### Tuning the minimum direct gap of CsPbBr3 (cubic perovskite) by pressure

To establish the pressure at which the minimum direct gap of CsPbBr3 (cubic perovskite) equaled 0.85 eV to within 0.04 eV, a series of PBEsol calculations was run in GPAW 26.7.0. Only the settings 0, 1.5, 3 and 4.5 GPa were available for the calculations.

We started at 0 GPa and obtained 1.36 eV. With the first result too high at an end of the available range, all remaining candidates lay on a single side. 3 GPa was tried next and gave 0.83 eV. With this value within the tolerance, the search ended. Interpolation between the runs indicated that exactly 0.85 eV would be reached at about 2.89 GPa.